Screening crystals of space group I-4m2 that contain arsenic for a target transverse speed of sound

The target was a transverse speed of sound of 2.17 km/s, within 0.08 km/s, and the candidates were 12 crystals of space group I-4m2 that contain arsenic. I calculated them one at a time with PBEsol in VASP.

I started from the mean nearest-neighbour distance values that earlier calculations had produced for the candidates:

```
candidate	mean nearest-neighbour distance (Å)
AlB2As3	2.1633
AlGa2As2P	2.4115
GaIn2SbAs2	2.6013
AlGa2In2As5	2.5135
Al2InAs2P	2.4566
Ga2InBi2As	2.6585
Al5As4P	2.4359
Al2InAsN2	2.0758
Al2InSbAs2	2.5434
Al3AsP2	2.3892
Ga3In2As4P	2.4869
B3AsN2	1.6987
```

Among crystals of space group I-4m2 that contain arsenic, earlier results showed mean nearest-neighbour distance and transverse speed of sound mostly moving in opposite directions: a larger mean nearest-neighbour distance usually meant a lower transverse speed of sound. This guided the choice. My first pick was B3AsN2, with a result of 6.92 km/s. Since the value was too high, I went for Ga2InBi2As, with a larger mean nearest-neighbour distance of 2.6585 Å. It came out at 1.66 km/s. The last two points, on a straight line, pointed to a mean nearest-neighbour distance of about 2.5654 Å. Among the remaining crystals, Al2InSbAs2 with 2.5434 Å was closest. It gave 2.61 km/s. From a linear estimate based on the last two results, the target corresponded to a mean nearest-neighbour distance of roughly 2.5967 Å. The closest remaining candidate was GaIn2SbAs2, at 2.6013 Å, which gave 2.16 km/s. That matched the target of 2.17 km/s within the tolerance, which made this crystal the answer.